Runs with r2SCAN in VASP are used to find the biaxial strain in the (0001) plane at which Al2GaP2N (P3m1) reaches a density of 3.306 g/cm³. A deviation of up to 0.006 g/cm³ is accepted. Calculations are available only at -2.25, -1.5, -0.75 and 0 %.

Run 1 is at 0 % and gives 3.267 g/cm³.
A result that is too low calls for a change of setting. The change is chosen because stretching a crystal usually lowers its density. -0.75 % is taken next. It yields 3.305 g/cm³.
This is within the tolerance. The search ends here.